## The band gap across crystals with the zinc-blende structure: finding a match

Which of 12 crystals with the zinc-blende structure has a band gap of 0.652 eV, give or take 0.050 eV? To answer this, we calculate the band gap of one candidate after another, using WC in Elk. All calculations start from structures that were relaxed with r2SCAN in a previous step.

To guide the choice, the table below lists the mean atomic mass of each candidate, which is already known.

| candidate | mean atomic mass (u) |
|---|---|
| BP | 21 |
| SnC | 65 |
| GaSb | 96 |
| AlAs | 51 |
| BSb | 66 |
| HgTe | 164 |
| CdTe | 120 |
| MgS | 28 |
| InSb | 118 |
| HgSe | 140 |
| SiC | 20 |
| HgS | 116 |

The choice of candidates is guided by earlier results for crystals with the zinc-blende structure, in which a higher mean atomic mass mostly comes with a smaller band gap.

1. Our first choice is SiC. Its band gap is 1.282 eV.
2. Since we are above the target, the next candidate should have a higher mean atomic mass. We choose AlAs, whose mean atomic mass is 51 u, and get 1.343 eV.
3. Against our expectation, the result for AlAs moved away from the target, a reminder that the mean atomic mass is only a rough guide. The search continues. Because the value is above the target, we look for a higher mean atomic mass and take GaSb (96 u). Its result is 0.000 eV.
4. From the last two results, a linear estimate gives a mean atomic mass of roughly 74 u. Among the candidates left, BSb is nearest with 66 u. The result is 0.680 eV.

The search among the crystals is complete, since this one meets the target of 0.652 eV.